### Screening crystals of three elements by transverse speed of sound

Which of 14 crystals of three elements has a transverse speed of sound of 2.522 km/s, within 0.100 km/s? The transverse speed of sound is calculated with LDA in GPAW 26.7.0, one candidate at a time. Table: volume per atom for each candidate, taken from earlier calculations.

| candidate | structure | volume per atom (Å³) |
|---|---|---|
| Ca3AsN | Pm-3m | 20.186 |
| ZrPtGe | half-Heusler | 18.739 |
| ZnHg2Te3 | I-4m2 | 30.953 |
| ZrZnCu2 | Heusler | 13.862 |
| NaTlF4 | R-3m | 12.738 |
| BaPdAs | P-6m2 | 24.719 |
| Au4BrN | P-43m | 21.879 |
| PbClF | P4/nmm | 18.896 |
| CaTiO3 | cubic perovskite | 11.065 |
| CaTlCl3 | cubic perovskite | 27.777 |
| MgZn2Se3 | Imm2 | 22.726 |
| MgAgSn | half-Heusler | 21.462 |
| Nb2WMo | P2/m | 15.960 |
| Sc4Sb3As | Pm-3m | 22.577 |

Earlier results for crystals of three elements show that those with a larger volume per atom mostly have a lower transverse speed of sound. This guides the choice of the next candidate.

For the first candidate, MgAgSn, the result is 2.033 km/s.

Below the target: the next choice is PbClF, with a smaller volume per atom of 18.896 Å³, giving 1.759 km/s.

The result for PbClF moved away from the target, against the rule of thumb. So the volume per atom is not all that counts, and the search goes on. Being below the target, the result points to a smaller volume per atom. For Nb2WMo (volume per atom 15.960 Å³), the calculation gave 2.713 km/s.

A straight line through the last two points reaches the target at a volume per atom near 16.548 Å³. Closest among the rest is ZrPtGe, with 18.739 Å³, giving 2.521 km/s.

Its value matches the target of 2.522 km/s within the tolerance, so this is the crystal we were looking for.